Which of the crystals that contain strontium has the wanted longitudinal speed of sound

We look for a crystal with a longitudinal speed of sound of 5.53 km/s, allowing 0.10 km/s. There are 11 candidates, all crystals that contain strontium. The calculations use PET-OMat-S in UPET, one candidate at a time.

The table below gives the known mean atomic mass of each candidate.

| candidate | structure | mean atomic mass (u) |
|---|---|---|
| Sr3Mg3N4 | P2/m | 39.2 |
| SrTiNi2P2 | R3m | 52.5 |
| Sr3GaN3 | P6_3/m | 53.5 |
| Cs5Sr2Bi3 | I4/mmm | 146.7 |
| Na3SrYSe4 | P-43m | 62.4 |
| SrNi2O6 | P-31m | 33.4 |
| Sr2VSbO6 | Fm-3m | 44.4 |
| SrPd2 | cubic Laves | 100.2 |
| Sr4GeBr4 | P-43m | 82.5 |
| SrLiAlIn2P4 | P-42m | 52.8 |
| SrLi2 | cubic Laves | 33.8 |

Among crystals that contain strontium, earlier results link mean atomic mass and longitudinal speed of sound. A higher mean atomic mass mostly means a lower longitudinal speed of sound. We pick candidates on that basis. The first candidate is SrLi2. Its longitudinal speed of sound comes out as 3.00 km/s. The result is below the target. We pick a crystal with a lower mean atomic mass. This is SrNi2O6, at 33.4 u. It gives 5.59 km/s. So this is the crystal we wanted. It meets 5.53 km/s.